Finding the pressure at which AlGaBN3 (P3m1) reaches a target lattice parameter c

For AlGaBN3 (P3m1), which pressure brings the lattice parameter c to 7.2945 Å, within 0.0040 Å? We calculate it with PBEsol, using ABINIT. The available runs are at 0, 2.5, 5, 7.5 and 10 GPa only.

The first run, at 0 GPa, gives 7.3134 Å.

So far the result is too high. The physics helps here: pressure usually shortens the lattice parameters. Following that, we run 5 GPa and obtain 7.2739 Å.

Drawing a line through the last two points puts the target near 2.4 GPa. We take 2.5 GPa, the closest option, and get 7.2930 Å.

The result matches 7.2945 Å within the tolerance, which ends the search after three runs.